The task is to find the thickness of a film with (110) faces at which AlP (zinc blende) has a surface energy of 1.000 J/m², within 0.001 J/m², using PBEsol calculations in Quantum ESPRESSO. Runs are possible at 3.9, 7.7, 11.6 and 15.5 Å, and at no other settings.

Starting at 3.9 Å, the calculation gives 0.814 J/m². With the first run at a limit of the range and its value too low, the remaining candidates all lie on one side. Trying 7.7 Å next gives 0.987 J/m². The last step went the right way but not far enough, so the next run goes further, to 15.5 Å. It gives 1.002 J/m². One result at 7.7 Å is on one side of the target, one at 15.5 Å on the other. A run at 11.6 Å in between gives 0.999 J/m². That is within the tolerance, so the search ends after four runs.